# Finding the biaxial strain in the (001) plane at which Si3GeO8 (C2) reaches a given in-plane stress

The target is an in-plane stress of -1.09 GPa for Si3GeO8 (C2), within 0.10 GPa, and the setting to find is the biaxial strain in the (001) plane. The runs used PBEsol in GPAW 26.7.0. The available settings for runs are -2, -1, +1 and +2 %, and no others.

The first run, at +1 %, gives 0.51 GPa.

The value so far is too high. Since more stretching needs more tensile stress, the next run was -2 %, which gave -1.09 GPa.

The result is within the tolerance. The search is finished after two runs.